I go through 9 crystals that contain iodine one by one, calculating the band gap with LDA in FLEUR, until one is within 0.08 eV of 1.82 eV. Structure relaxation was done earlier, with r2SCAN+D3(BJ).

The mean atomic mass is already known for every candidate:

<table>
<tr><th>candidate</th><th>structure</th><th>mean atomic mass (u)</th></tr>
<tr><td>HgI</td><td>I4/mmm</td><td>163.7</td></tr>
<tr><td>MgZnI4</td><td>P2/m</td><td>99.5</td></tr>
<tr><td>MgI2</td><td>CdI2 type</td><td>92.7</td></tr>
<tr><td>CdI2</td><td>P6_3mc</td><td>122.1</td></tr>
<tr><td>BiTeI</td><td>P6_3mc</td><td>154.5</td></tr>
<tr><td>SeI2</td><td>rutile</td><td>110.9</td></tr>
<tr><td>HgI</td><td>zinc blende</td><td>163.7</td></tr>
<tr><td>HgI</td><td>wurtzite</td><td>163.7</td></tr>
<tr><td>BiI</td><td>rock salt</td><td>167.9</td></tr>
</table>

In earlier results for crystals that contain iodine, mean atomic masses and band gaps mostly move in opposite directions, a higher mean atomic mass with a smaller band gap. That guides which candidate I try.

Run 1 is BiI, giving 0.00 eV. Too low. I switch to a lower mean atomic mass, choosing SeI2 at 110.9 u: 0.77 eV. Too low, so next a crystal with a lower mean atomic mass: MgI2, at 92.7 u. It gives 3.35 eV. Taking the last two results as a straight line, the target lies at a mean atomic mass near 103.5 u, so I calculate MgZnI4 (99.5 u) next: 1.85 eV. This crystal meets the target of 1.82 eV, and the search is over.